**Setting the density of BP (wurtzite) by variation of pressure**

Task: find the pressure at which BP (wurtzite) has a density of 3.13 g/cm³ (tolerance 0.01 g/cm³). Calculations are run with PET-OMat-S+D3(BJ) in UPET. Calculations can be carried out at 0, 1.5, 3 and 6 GPa and at no other settings.

The search begins at 0 GPa, which gives 3.03 g/cm³. Because pressure raises the density, and the value obtained so far is too low, the search was moved to 1.5 GPa. This run gave 3.06 g/cm³.

A straight line through the last two runs reaches the target at about 5.0 GPa. The nearest available setting, 6 GPa, gives 3.13 g/cm³. This meets the target of 3.13 g/cm³ within the tolerance. No further runs were made.